Here the task is to find the strain along [0001] under uniaxial stress that brings the minimum direct gap of SnC (P6_3mc) to 0.86 eV, with a tolerance of 0.01 eV. The runs are done with optB86b-vdW in VASP. The crystal structures had been relaxed beforehand with a different method, PBEsol. The runs I have available cover 0, +0.5, +1 and +1.5 % and nothing in between.

My first calculation is at +1 %. It gives 0.81 eV. Too low, then. I do not yet know which way to move, so I try +1.5 %, which gives 0.77 eV. The linear estimate from the last two runs is about +0.38 %. The nearest setting I can use is +0.5 %, and there I obtain 0.86 eV. That meets the target 0.86 eV within the tolerance, and I stop.